## Determination of the share of I replaced by Br at which NaI (rock salt) attains a specified mean nearest-neighbour distance

The aim is a mean nearest-neighbour distance of 3.1180 Å (tolerance 0.0100 Å) for NaI (rock salt), to be reached by adjusting the share of I replaced by Br. All runs are carried out with VASP 6.6.1 at the TPSS level. No settings other than 0, 25, 50, 75 and 100 % are available for runs.

Starting at 100 %, the calculation yields 3.0153 Å.
At the outermost setting used in the first run, the value came out too low, which leaves only the settings on one side. Of these, 75 % is taken next and gives 3.0844 Å.
The result moved toward the target without reaching it. Continuing to 50 % gives 3.1477 Å.
Between the neighbouring settings 50 % and 75 % no further setting is available, and the target of 3.1180 Å falls between their results. Neither result is within the tolerance. The best approximation is 3.1477 Å, obtained at 50 %. By interpolation along a straight line, the target would be reached at about 62 %.

The calculations referred to above are collected in the table that follows, listed in sequence.

```
share replaced (%),mean nearest-neighbour distance (Å)
100,3.0153
75,3.0844
50,3.1477
```